### Setting the pressure to obtain a target volume per atom for Co4Si3Ge (R3)

Our question concerns Co4Si3Ge (R3): what pressure brings its volume per atom to 10.074 Å³, give or take 0.020 Å³? To find out, we run PET-OMAD-S+D3(BJ) calculations in UPET 0.3.1. You are limited to the settings 0, 3, 6 and 12 GPa, and no runs can be made at values in between.

As a starting point we take 0 GPa, and the result is 10.547 Å³. Our current result is too high, and we know that pressure lowers the volume per atom. This tells us which side of the range to search, and the next run, with 3 GPa, gives 10.417 Å³. A linear estimate from the last two runs puts the target at roughly 10.9 GPa. The nearest setting available is 12 GPa, which gives 10.074 Å³. This result is within the tolerance, which completes the search.

The table below lists every run described above, in the order in which it was carried out.

| pressure (GPa) | volume per atom (Å³) |
|---|---|
| 0 | 10.547 |
| 3 | 10.417 |
| 12 | 10.074 |